**A crystal with a wanted mean nearest-neighbour distance among crystals that contain lead**

We are given 8 crystals that contain lead and need one with a mean nearest-neighbour distance of 2.9783 Å, to within 0.0500 Å. Candidates are calculated one by one using CHGNet 0.3.0 in the chgnet package.

The table gives the known mean atomic mass of the candidates.

```
candidate             structure  mean atomic mass (u)
Pb7SeS6                    C2/m                   123
GePbB2O6                    R-3                    40
Zn3WPb3Sb2O14              P321                    64
Ti2SnPbO6                   R32                    52
Pb4Te3Se                  Pm-3m                   161
LuTaPb2O6                P4/mmm                    87
PbTiO3         cubic perovskite                    61
PbTe                  NiAs type                   167
```

For crystals that contain lead, a higher mean atomic mass mostly goes with a larger mean nearest-neighbour distance, as earlier results show. We use this to choose. The first candidate is Pb4Te3Se, whose mean nearest-neighbour distance comes out as 3.2472 Å. To bring the result down, the search picks a crystal with a lower mean atomic mass: Pb7SeS6 (123 u). It gives 2.9484 Å. Here we have found the crystal in question, and no further run is needed.